# Search among crystals that contain oxygen for a given band gap

Among 15 crystals that contain oxygen, a crystal with a band gap of 1.67 eV is sought, within a tolerance of 0.10 eV. Each candidate is calculated in turn, with PW91 in GPAW. The geometries were not relaxed in these calculations but taken from an earlier relaxation with PBE. As a guide, the mean atomic mass of each candidate is tabulated below.

```
candidate           mean atomic mass (u)
Li3SbAs2O6 (C2/m)                  32.37
SiGeO4 (R-3m)                      27.45
Mg3Hg5O8 (Pm)                      75.24
MgZn2CdO4 (Pm)                     41.43
Ti2SnPb3O9 (P-3m1)                 65.34
GeO2 (P3_221)                      34.88
MgCdSn2O6 (R3)                     47.01
ScGaO3 (C2/m)                      32.54
TiSiO4 (P2)                        23.32
SiGe3O8 (C2/m)                     31.16
Li2TaNbO6 (R3)                     38.37
TiGe2SnO6 (Amm2)                   40.78
SiGeO4 (Cmmm)                      27.45
ScInCu2O4 (P-3m1)                  43.86
Ca2InAuO4 (P4/mmm)                 56.99
```

Previous results for crystals that contain oxygen point to an opposing tendency, namely that a higher mean atomic mass mostly accompanies a smaller band gap. This informs the choice. For SiGe3O8, the first candidate, the calculation gave 1.87 eV. The result exceeds the target. The next candidate is therefore ScGaO3, whose mean atomic mass is higher at 32.54 u. Its result was 3.36 eV. The rule of thumb did not hold for ScGaO3, whose result lies further from the target. The mean atomic mass alone is not decisive, so the search proceeds. As the value is too high, the search moved to a higher mean atomic mass, choosing MgCdSn2O6 (47.01 u). The calculation gave 1.61 eV. This identifies the crystal in question, and no further candidates were examined.